Which of 9 sheets that contain selenium has an electron affinity of 4.167 eV, within 0.100 eV? The electron affinity is calculated with r2SCAN in GPAW, one candidate at a time. Relaxation of the crystal structures preceded these calculations and was carried out with PBEsol.

Earlier calculations provide the band gap of each candidate, as listed below.

```
candidate,band gap (eV)
Pb2TeSe,1.13
SnSe2,1.09
MgBi2Se4,1.12
Zr2Hf2Se5S3,0.87
SnSe,1.00
TaReSe4,1.32
MgIn2Se4,1.26
In2Se3,0.75
GeSeS,0.26
```

Among sheets that contain selenium, previous calculations indicate that a larger band gap usually goes with a smaller electron affinity. This trend informs which candidate to examine next.

Calculated first, MgIn2Se4 has an electron affinity of 4.311 eV.

With the value above the target, TaReSe4 is chosen for its larger band gap of 1.32 eV. Its result is 4.099 eV.

With this value close to 4.167 eV, the search has found its crystal after two runs.